# Control of volume per atom in BaTi2PbO6 (P4/mmm) by biaxial strain in the (001) plane

For BaTi2PbO6 (P4/mmm), we seek the biaxial strain in the (001) plane that yields a volume per atom of 12.08 Å³ to within 0.02 Å³, by means of PBEsol calculations in Quantum ESPRESSO 7.5. Runs are available exclusively at -2.25, -1.5, -0.75 and 0 %, and no intermediate settings were examined.

A first run is performed at 0 % and gives 12.32 Å³.

The result to date is too high. It is established that stretching a crystal usually gives it more volume, so the search continues with -1.5 %, for which a value of 12.09 Å³ is obtained.

At -1.5 %, the value of 12.09 Å³ lies within tolerance, concluding the search after two runs.